Finding the biaxial strain in the (010) plane that gives MgPb2Se2S (Immm) a target volume per atom

Here I determine, with PBEsol calculations in GPAW 26.7.0, the biaxial strain in the (010) plane at which MgPb2Se2S (Immm) has a volume per atom of 25.864 Å³ within 0.070 Å³. Only the settings 0, +1, +2 and +3 % can be calculated here.

At 0 %, the first result is 25.008 Å³. The value so far is too low. Since stretching a crystal usually gives it more volume, I moved to +1 %, which gave 25.445 Å³. A linear estimate from the last two runs puts the target near +2.0 %, so I run at +2 %, the closest available setting. It gives 25.885 Å³. This falls within the tolerance, so I ended the search.